I looked for the strain along [11-20] under uniaxial stress that brings the minimum direct gap of WS2 (P6_3/mmc) to 1.86 eV, within 0.01 eV, using LDA (VWN) in FLEUR MaX-R8.1 and trying one setting after another. The geometries come from an earlier relaxation with PBE+D3(BJ), not from these calculations. Bear in mind that the calculations can be set up at -1, 0, +1 and +2 % and at no other settings.

The first run, at +2 %, gave 1.70 eV. Because the run at the end of the range already gave too low a value, the remaining candidates all lay on one side of it. Of those, +1 % was next, and it gave 1.75 eV. From a linear estimate based on the last two runs, the target should lie near -1.2 %, so I went to the nearest available setting, -1 %, and got 1.86 eV. Since this lies within the tolerance, the search was complete after three runs.